Calculations with r2SCAN, performed in GPAW 26.7.0, are used to locate the biaxial strain in the (001) plane at which RbCdSb (P4/nmm) has a mean nearest-neighbour distance of 3.2165 Å, within 0.0030 Å. Within this study, a crystal can be computed at -1.2, 0, +1.2 and +2.4 % only.

The first run, at -1.2 %, gives 3.1984 Å.
It is well established that stretching a crystal usually moves its atoms apart. As the current result was too low, the setting 0 % was the sensible next choice, and it returned 3.2161 Å.
That is close enough to the target of 3.2165 Å, so the search stops after two runs.